For HfS2 (CdI2 type), the band gap is to be brought to 0.74 eV, within 0.01 eV, by choice of biaxial strain in the (0001) plane. Each run is a calculation with PBE in FLEUR. The crystal structures had been relaxed with PBE+D3(BJ) beforehand. The calculations are restricted to the settings -1.5, 0, +1.5 and +3 %.

A first calculation at 0 % returns 0.83 eV. The value is too high, and the direction is not yet known. A second run at +3 % gives 1.00 eV. A straight line through the last two runs reaches the target at about -1.6 %. The nearest available setting is -1.5 %, which gives 0.74 eV. The tolerance is met, so no further run is needed.